This search goes through 11 crystals that contain aluminium to find one with a formation energy of −1.6256 eV/atom, within 0.0600 eV/atom. The formation energy is calculated with r2SCAN in the unnamed plane-wave code, one candidate at a time. Earlier calculations give the volume per atom of each candidate, listed in the table below.

```
candidate                 volume per atom (Å³)
AlCo2O4 (spinel)                          9.75
TaAlO4 (P2/c)                            10.04
YAl3 (P6_3/mmc)                          19.62
BaAl2 (P4/nmm)                           29.47
Al2In2AsP3 (Amm2)                        23.57
Al5NiCu4 (Cm)                            13.45
AlN (P4_2/mnm)                           10.83
NbAl6W (P4/mmm)                          15.31
AlGaAs2N4 (P3m1)                         14.68
Al3AgAsPTe2 (I2_12_12_1)                 25.88
YAl3N4 (Cmmm)                             9.96
```

Since earlier results for crystals that contain aluminium show that a larger volume per atom mostly comes with a higher formation energy, the volume per atom gives us a hint about where to look.

As a first try, NbAl6W gives −0.3113 eV/atom.

The value lies above the target. A crystal with a smaller volume per atom is therefore next: AlCo2O4, whose volume per atom is 9.75 Å³. It gives −1.9147 eV/atom.

Using a straight line through the two latest results, the estimate is a volume per atom of about 10.75 Å³. Of the candidates left, AlN (10.83 Å³) is closest, and its result is −1.6013 eV/atom.

This is the crystal we were looking for, so the search is finished.